For NbVO5 (Cm), we look for the biaxial strain in the (001) plane that brings the mean nearest-neighbour distance to 1.745 Å, to within 0.001 Å, using PBEsol calculations in VASP. For this, the options are -3.6, -2.4, -1.2 and 0 %, with nothing outside that list.

The search opens with a run at 0 %. The result is 1.770 Å. −2.4 % comes next, because the value is too high and stretching a crystal usually moves its atoms apart. This run gives 1.752 Å. Using a straight line through the two latest runs, the estimate is about −3.3 %. The nearest setting available is −3.6 %. Result: 1.745 Å. Close enough to 1.745 Å, so no further runs are needed.